Which biaxial strain in the (001) plane brings the band gap of CaHf2O5 (Cmcm) to 4.61 eV, within 0.02 eV, was established by successive LDA calculations with VASP 6.6.1. Only the settings -1.5, -0.75, 0, +0.75 and +1.5 % can be examined, as the runs are restricted to these values.

Starting at 0 %, the calculation gives 4.72 eV. The value is too high, but the direction of the required change is not yet known. A calculation at -0.75 % gives 4.82 eV. A linear estimate based on the two most recent runs places the target near +0.82 %, so the next calculation is made at +0.75 %, the closest available setting. It yields 4.61 eV. This lies within the tolerance, and the search ended there.